For AsP (P2_1), the share of As replaced by Sb is to be found at which the maximum zone-centre vibration frequency comes to 336 cm⁻¹ ± 3 cm⁻¹. Each setting is calculated with PBE+D3(BJ) in VASP. Within this protocol, a run can be made at each of 0, 25, 50, 75 and 100 %, and at no setting outside this list.

Run 1 is made at 0 %. It gives 359 cm⁻¹. The value obtained at the extreme setting used first is too high. This leaves only the settings on one side to be examined, beginning with 50 %, for which the calculation gives 335 cm⁻¹. This value satisfies the tolerance, so the protocol stops at this point.